Here is how I looked for the share of Al replaced by Ga that brings the density of YSc2Al2InN6 (C2) to 5.866 g/cm³, within 0.040 g/cm³. All runs used MACE-MPA-0 in MACE. For the setting itself, the options are limited to 0, 25, 50, 75 and 100 %.

Starting at 50 %, the calculation gave 5.686 g/cm³. The value was below the target, so I added a run at 100 % to see the direction. That gave 6.098 g/cm³. A straight line through the last two runs reaches the target at about 72 %. The nearest setting available is 75 %, which gave 5.873 g/cm³. With that, the target of 5.866 g/cm³ is met within the tolerance, and the search is done.